Among 8 films with (11-20) faces, I look for a surface energy of 1.540 J/m² within 0.050 J/m². Each candidate is calculated in turn with PET-MAD-S 1.6 in UPET 0.3.1. The mean nearest-neighbour distance of each candidate is known from earlier calculations and is listed in the table below.

```
candidate          crystal structure    film  mean nearest-neighbour distance (Å)
InAlN2(11-20)                    R3m   6.6 Å                                1.896
Ga2AsP(11-20)                   P3m1   7.8 Å                                2.354
AgBr(11-20)                 wurtzite  13.1 Å                                2.635
Ba2AuPtAs2(11-20)              P-6m2   6.6 Å                                2.745
InAg(11-20)                     P3m1   6.5 Å                                2.793
GaInBAs3(11-20)                 P3m1   7.9 Å                                2.266
AlBPN(11-20)                     R3m   6.3 Å                                1.697
Sr2N(11-20)                     R-3m   9.6 Å                                2.415
```

Earlier results for films with (11-20) faces show that those with a larger mean nearest-neighbour distance mostly have a lower surface energy. I use this trend to guide the choice of the next candidate.

1. The first candidate is Ba2AuPtAs2(11-20), for which I obtain 0.692 J/m².
2. Since the value is too low, the next candidate should have a smaller mean nearest-neighbour distance. I take GaInBAs3(11-20) (2.266 Å), which yields 0.385 J/m².
3. The value for GaInBAs3(11-20) runs against the expected trend, so I cannot rely on the mean nearest-neighbour distance alone. With the result below the target, I move to AlBPN(11-20), whose mean nearest-neighbour distance of 1.697 Å is smaller. The calculation gives 1.542 J/m².

This crystal is the one sought, as its value is close enough to 1.540 J/m² to meet the tolerance.